We looked for a crystal with a maximum zone-centre phonon frequency without LO shift of 364.33 cm⁻¹, within 20.00 cm⁻¹, among 9 crystals of three elements. Each candidate was calculated in turn with PBE in VASP 6.6.1.

For each candidate, the volume per atom was available from previous calculations, as the table shows.

| candidate | structure | volume per atom (Å³) |
|---|---|---|
| Zr4CoAu | I422 | 19.819 |
| Mg2PbP2 | P-4m2 | 22.270 |
| Al2Ga3As5 | R3m | 23.665 |
| Ta2ZnPb | Pmmm | 19.090 |
| LiMgP | Pnma | 15.876 |
| Zn5TeC2 | P-62m | 17.088 |
| HfSiO4 | Cmmm | 10.354 |
| NaLuS2 | R-3m | 22.049 |
| AlCoCu | half-Heusler | 14.146 |

In choosing among the candidates, use was made of earlier results for crystals of three elements: those with a larger volume per atom had mostly shown a lower maximum zone-centre phonon frequency without LO shift.

1. Starting with Zn5TeC2, the calculation gave 768.97 cm⁻¹.
2. The result exceeded the target, and a candidate with a larger volume per atom was chosen, Al2Ga3As5 at 23.665 Å³. This gave 365.82 cm⁻¹.

This crystal matched the target, and the search was complete after two runs.